Target: a maximum zone-centre phonon frequency without LO shift of 626 cm⁻¹, give or take 8 cm⁻¹. Candidates: 9 crystals of space group P2/m that contain oxygen. Method: PBEsol in Quantum ESPRESSO, one crystal per run. The mean atomic mass of every candidate is already known:

| candidate | mean atomic mass (u) |
|---|---|
| SiGe2SnO8 | 35.0 |
| HfGe3O8 | 43.7 |
| PtSnO4 | 63.0 |
| Si3SnO8 | 27.6 |
| Si3GeO8 | 23.7 |
| GaInAg2O4 | 58.0 |
| SiGe3O8 | 31.2 |
| NaLiO4 | 15.7 |
| GeSn3O8 | 46.4 |

Earlier results for crystals of space group P2/m that contain oxygen show that those with a higher mean atomic mass mostly have a lower maximum zone-centre phonon frequency without LO shift. That guides the choice here.

We start with GeSn3O8, which gives 757 cm⁻¹. Too high. So next a crystal with a higher mean atomic mass: GaInAg2O4, whose mean atomic mass is 58.0 u. It gives 628 cm⁻¹. This is the crystal that was sought, with a value matching 626 cm⁻¹.